Here it is shown how one of 13 crystals of three elements can be found with a volume per atom within 0.800 Å³ of 20.528 Å³. Each calculation is made with LDA in CP2K and covers a single candidate.

For all candidates, the mean atomic mass is known in advance. It is given in the table below.

```
candidate     structure  mean atomic mass (u)
Mo4SeS             P3m1                 82.47
SiGeSn2           P-4m2                 84.53
In2AsN              R3m                 79.64
Sb2Te2Se           R-3m                115.54
MgNi3B            Pm-3m                 42.24
ZrSnS4             P3m1                 56.36
Cd2HgS3            P3m1                 86.93
CsKTe      half-Heusler                 99.87
Si4GeC3           P-4m2                 27.63
Ni3Sn2Bi2            Cm                118.78
Mo3As2P           P-62c                 78.11
SnPb3Te4         P4/mmm                156.34
Ni4Hg3Si3            Pm                 92.08
```

From earlier results it is known that, for crystals of three elements, the volume per atom is mostly larger when the mean atomic mass is higher. This rule, which is limited to crystals of three elements, is followed here.

First, CsKTe is calculated, and a value of 49.361 Å³ is found. The result lies above the target. For this reason Si4GeC3 is taken next, as its mean atomic mass is lower (27.63 u). A value of 12.022 Å³ is obtained. From the last two results, a straight line suggests a mean atomic mass of about 44.09 u. The candidate closest to this is MgNi3B, with 42.24 u, and a value of 10.777 Å³ is found. For MgNi3B, the result moved away from the target rather than towards it. It can be seen that mean atomic mass is not the only thing that matters. The search is therefore carried on. A higher mean atomic mass should bring the value up, so In2AsN is chosen, with 79.64 u. Its result is 20.877 Å³. So the answer is In2AsN: its result of 20.877 Å³ meets the target.